## Adjusting the mean nearest-neighbour distance of Ni5AuSn6 (R-3) by pressure

At which pressure does Ni5AuSn6 (R-3) have a mean nearest-neighbour distance of 2.50 Å, within 0.01 Å? Calculations with PBEsol in VASP 6.6.1 provide the answer. The calculations can only be run at the following settings: 0, 4, 8 and 12 GPa.

At 0 GPa, the starting point, the result is 2.54 Å. Our current result is too high. We know from physics that pressure usually brings the atoms closer together. This points to 4 GPa as the next setting, and the calculation gives 2.52 Å. A straight line through the last two runs reaches the target at about 8.0 GPa. The nearest setting available is 8 GPa, which gives 2.50 Å. This agrees with the target within the tolerance, which concludes the search.